## Finding the pressure that gives ReMoS4 (P2_1/m) the wanted lattice parameter b

For ReMoS4 (P2_1/m), I searched for the pressure that gives a lattice parameter b of 3.1140 Å, within 0.0020 Å. The runs used r2SCAN+D3(BJ) in VASP 6.6.1. I can only run it at 0, 2, 4 and 8 GPa.

At 2 GPa, the first result is 3.1493 Å. The current value is too high. The relevant fact here is that pressure usually shortens the lattice parameters. Following it, the next setting is 4 GPa. That run gives 3.1368 Å.

The linear estimate from the last two runs is about 7.6 GPa. I used 8 GPa, the closest setting, and got 3.1141 Å. That result meets the target within the tolerance. No further runs are needed.